Finding the thickness of a film with (110) faces that gives AlN (zinc blende) a chosen electron affinity

The task is to find the thickness of a film with (110) faces at which AlN (zinc blende) has an electron affinity of 3.259 eV. A deviation of 0.030 eV is allowed. Each run uses LDA in CP2K 2026.2. The calculations can be done only at 4.7, 6.2, 7.8 and 9.3 Å.

We start at 9.3 Å. The result is 3.045 eV. The first run used the setting at one end of the range, and its result was too low. Only settings on one side of it are left. The next run uses 7.8 Å. It gives 3.157 eV.

The step went in the right direction. It was not large enough. At 6.2 Å we get 3.265 eV. This result matches 3.259 eV within the tolerance. So the search is complete.